Aim: a crystal among 11 crystals that contain gallium with a mean nearest-neighbour distance of 2.185 Å, within 0.020 Å. Method: PET-OMat-S in UPET 0.3.1, one candidate at a time.

I use the known mean atomic mass of each candidate, given in this table:

```json
[
  {"candidate": "GaCuTeS", "structure": "Pm", "mean atomic mass (u)": 73.23},
  {"candidate": "GaInAs2", "structure": "Fd-3m", "mean atomic mass (u)": 83.60},
  {"candidate": "Mn2Ga5", "structure": "P4/mbm", "mean atomic mass (u)": 65.50},
  {"candidate": "Al2Ga2AsP3", "structure": "Fmm2", "mean atomic mass (u)": 45.16},
  {"candidate": "LiGaTe2", "structure": "R3m", "mean atomic mass (u)": 82.97},
  {"candidate": "LaGa5Ir", "structure": "P4/mmm", "mean atomic mass (u)": 97.11},
  {"candidate": "Al2Ga3In3P8", "structure": "C2", "mean atomic mass (u)": 53.46},
  {"candidate": "YSc4GaN6", "structure": "P4mm", "mean atomic mass (u)": 35.21},
  {"candidate": "MgGaNi2", "structure": "Heusler", "mean atomic mass (u)": 52.85},
  {"candidate": "Y2ScGaN4", "structure": "C2/m", "mean atomic mass (u)": 43.56},
  {"candidate": "Y4GaN5", "structure": "R3m", "mean atomic mass (u)": 49.54}
]
```

I guide the choice by a trend seen in earlier results for crystals that contain gallium: those with a higher mean atomic mass mostly have a larger mean nearest-neighbour distance.

1. Run 1: Y2ScGaN4, with a mean nearest-neighbour distance of 2.245 Å.
2. The value is above the target. I move to YSc4GaN6, whose mean atomic mass is lower (35.21 u), and obtain 2.173 Å.

The result is close enough to 2.185 Å, so this crystal is my answer.